Matching a prescribed band gap within a set of crystals of space group R3m

To find which of 11 crystals of space group R3m reaches a band gap of 4.391 eV within 0.200 eV, the candidates are calculated one by one with HSE06 in VASP 6.6.1. Structural relaxation had already been done with r2SCAN, and the calculations use those structures.

Already known for all candidates, the mean atomic mass is collected in the table below.

| candidate | mean atomic mass (u) |
|---|---|
| Al2Ga5Bi3As4 | 94.94 |
| ScAlSb2O6 | 41.15 |
| Mg2Cd3Te5 | 102.38 |
| InSiP | 57.96 |
| IrHS2 | 64.34 |
| Cd5TeSeS3 | 86.48 |
| MgSnSb2 | 96.63 |
| In7Sb2As4P | 98.42 |
| CsIO3 | 61.56 |
| GaHgSbTe | 129.92 |
| GaInN2 | 53.14 |

The choice of the next candidate draws on earlier results for crystals of space group R3m: there, a higher mean atomic mass mostly accompanies a smaller band gap.

1. The first candidate is GaHgSbTe, with a band gap of 0.152 eV.
2. To bring the value up, the next candidate is CsIO3, whose mean atomic mass is lower at 61.56 u. The result is 4.273 eV.

Here the tolerance is met, and this crystal is the one that was looked for.